**Screening single layers that contain oxygen for a specified energy above the bulk**

The question is which of 10 single layers that contain oxygen reaches an energy above the bulk of 0.42 J/m² to within 0.02 J/m². Candidates are calculated one after another with SevenNet-l3i5+D3(BJ) in SevenNet.

The table below lists the mean nearest-neighbour distance of each candidate, taken from earlier calculations.

| candidate | mean nearest-neighbour distance (Å) |
|---|---|
| YIO | 2.622 |
| SnPb3O4 | 2.223 |
| ZnI2O6 | 1.844 |
| SnO2 | 2.122 |
| V2WMoO10 | 1.747 |
| MgSn3O4 | 2.117 |
| LuBiS2O | 2.444 |
| Tl2O | 2.569 |
| LaIO | 2.750 |
| HfO2 | 2.108 |

Among single layers that contain oxygen, earlier calculations indicate that a larger mean nearest-neighbour distance usually goes with a lower energy above the bulk, and the search is guided accordingly.

YIO is calculated first, giving an energy above the bulk of 0.28 J/m².

The result falls short of the target. The next candidate therefore has a smaller mean nearest-neighbour distance: LuBiS2O (2.444 Å), which gives 0.73 J/m².

A straight line through the last two results puts the target at a mean nearest-neighbour distance of about 2.567 Å. Of the remaining candidates, Tl2O (2.569 Å) comes nearest, and it gives 0.40 J/m².

That identifies the crystal in question, and the search stops here.